Which of 10 crystals that contain titanium reaches a maximum atomic spin moment of 0.38 μB, within 0.09 μB? We answer by computing candidates in turn with SCAN in VASP. Before computing these properties, we relaxed each structure with r2SCAN.

Known values of the density of states near the Fermi level, from earlier calculations, are listed for each candidate in the table.

<table>
<tr><th>candidate</th><th>DOS within 0.2 eV of the Fermi level (states/eV per atom)</th></tr>
<tr><td>LaTiAl2O6 (P4/mmm)</td><td>0.128</td></tr>
<tr><td>Ti3Cu4 (I4/mmm)</td><td>0.383</td></tr>
<tr><td>Ba2TiVO6 (P4/mmm)</td><td>0.188</td></tr>
<tr><td>TiAl3Co3W (R-3m)</td><td>0.538</td></tr>
<tr><td>Ti2CrN3 (P-3m1)</td><td>0.360</td></tr>
<tr><td>TiAl3Co3Mo (R-3m)</td><td>0.569</td></tr>
<tr><td>TiNbO4 (I-4m2)</td><td>0.429</td></tr>
<tr><td>TiVO4 (I-4m2)</td><td>0.530</td></tr>
<tr><td>TiVPb2O6 (P4/mmm)</td><td>0.194</td></tr>
<tr><td>TiVO3 (cubic perovskite)</td><td>0.641</td></tr>
</table>

In earlier results for crystals that contain titanium, a higher density of states near the Fermi level usually accompanies a larger maximum atomic spin moment. Candidates are chosen with this in mind.

TiVO4 is calculated first. The result is 1.05 μB.

The result is too high. We therefore pick a crystal with a lower density of states near the Fermi level: Ti3Cu4, at 0.383 states/eV per atom. It gives 0.39 μB.

It matches 0.38 μB within the tolerance. The search ends after two runs.